### Determination of the share of Na replaced by Mg that yields a target volume per atom in Na (hcp)

At which share of Na replaced by Mg does the volume per atom of Na (hcp) come to 23.99 Å³, within 0.60 Å³? This is determined from r2SCAN calculations carried out in VASP. The available runs are restricted to 0, 16.7, 66.7, 83.3 and 100 %, and no intermediate settings can be computed.

At 0 %, the first calculation yields 36.68 Å³.

The search began at an extreme of the available settings. The value obtained there was too high, which leaves only settings on one side. Of these, 66.7 % is taken next and gives 25.59 Å³.

From a linear estimate based on the last two runs, the target lies at about 76 %. The next run is therefore made at 83.3 %, the nearest available setting, and gives 23.86 Å³.

This value meets the target of 23.99 Å³ within the tolerance, and no further run is needed.